Among 14 cadmium-doped crystals, we look for one whose maximum gap near the Fermi level is 5.0 eV, to within 0.2 eV. Each candidate is calculated in turn with r2SCAN, using GPAW. The table below lists the distance to the site's neighbours of each candidate, as known from earlier calculations.

```
candidate  crystal structure                             defect  mean distance to neighbours (Å)
SnBiSbSe4                  –  Cd-doped, sheet, cell of 28 atoms                           2.9144
Al2AsP                    Cm         Cd-doped, cell of 36 atoms                           2.5816
Cu3AgI4                P-43m         Cd-doped, cell of 32 atoms                           3.0267
NaBiF4                  R-3m         Cd-doped, cell of 24 atoms                           2.3775
AlGa2As3              P6_3mc         Cd-doped, cell of 36 atoms                           2.5979
AlN              zinc blende         Cd-doped, cell of 54 atoms                           2.1485
AlCuTeS           I2_12_12_1         Cd-doped, cell of 32 atoms                           2.6461
Al5As4P                  R3m         Cd-doped, cell of 30 atoms                           2.6011
Ga2HgS4                  I-4         Cd-doped, cell of 35 atoms                           2.5413
GaInF6                   R-3         Cd-doped, cell of 32 atoms                           2.1465
Al3As2P                 Imm2         Cd-doped, cell of 30 atoms                           2.5796
Al2BP3                  P3m1         Cd-doped, cell of 24 atoms                           2.4672
MgZn2Se3                P3m1         Cd-doped, cell of 24 atoms                           2.6256
LiGaTe2                I-42d         Cd-doped, cell of 40 atoms                           2.8056
```

Within cadmium-doped crystals, earlier results show a larger distance to the site's neighbours mostly paired with a smaller maximum gap near the Fermi level, and this is what guides the choice here. First we calculate Cd-doped AlCuTeS, which gives 1.1 eV. Since the value is too low, the next candidate is Cd-doped GaInF6, with a smaller distance to the site's neighbours of 2.1465 Å. Its result is 4.8 eV. Its result lies within the tolerance of the target, so this is the crystal sought, found after two runs.